To find which of 10 crystals with the rock-salt structure has a lattice parameter a within 0.060 Å of 5.051 Å, I calculated the candidates in turn with RPBE, using VASP.

These are the candidates, each with its known mean atomic mass:

```
candidate	mean atomic mass (u)
TaC	96.5
CdTe	120.0
YS	60.5
LaP	84.9
ZrN	52.6
PbS	119.6
TaP	106.0
ScSb	83.4
NbN	53.5
HfC	95.3
```

From what we already know about crystals with the rock-salt structure, a larger lattice parameter a usually comes with a higher mean atomic mass. That guided the next pick.

1. I began with HfC and found a lattice parameter a of 4.672 Å.
2. That was too low. I tried TaP next, with a mean atomic mass of 106.0 u, which is higher, and found 5.088 Å.

That makes this the crystal I was after, matching 5.051 Å closely enough.